Target: a band gap of 0.894 eV, with a tolerance of 0.040 eV, from a pool of 12 crystals that contain gallium. We calculate candidates one by one with PBE+rVV10L in VASP. The crystal structures were relaxed beforehand with PBE+D3(BJ), a different method from the one used here. We already have the mean atomic mass of each candidate, shown below.

| candidate | mean atomic mass (u) |
|---|---|
| GaAuS2 (P-6m2) | 82.70 |
| Ga4Te3Se3 (P2/m) | 89.86 |
| Ga2PN (P-6m2) | 46.11 |
| GaInS2 (P-6m2) | 62.17 |
| Ga4Se3S (P3m1) | 68.48 |
| Ga2TeSe (P-6m2) | 86.50 |
| Al3GaIn4Se4S4 (Pm) | 65.88 |
| Ga2TeSe (P3m1) | 86.50 |
| GaS (P6_3/mmc) | 50.89 |
| GaTe (P-6m2) | 98.66 |
| GaInTeSe2 (R3m) | 94.02 |
| GaInSeS (Pm) | 73.89 |

Among crystals that contain gallium, a higher mean atomic mass has mostly gone with a smaller band gap in earlier results. That guides which candidate we try. The first calculation, for GaInS2, gives a band gap of 1.005 eV. That is too high, so the next pick has a higher mean atomic mass: Al3GaIn4Se4S4, at 65.88 u. It gives 1.045 eV. The result for Al3GaIn4Se4S4 moved away from the target, against the rule of thumb, so mean atomic mass is not all that counts. We continue. Since that is too high, we choose GaInSeS, with a higher mean atomic mass of 73.89 u, and obtain 0.668 eV. A linear estimate through the last two points suggests a mean atomic mass near 69.09 u. Ga4Se3S, with 68.48 u, is the nearest candidate left, and it gives 0.897 eV. That matches the target 0.894 eV within the tolerance, so this is the crystal we wanted.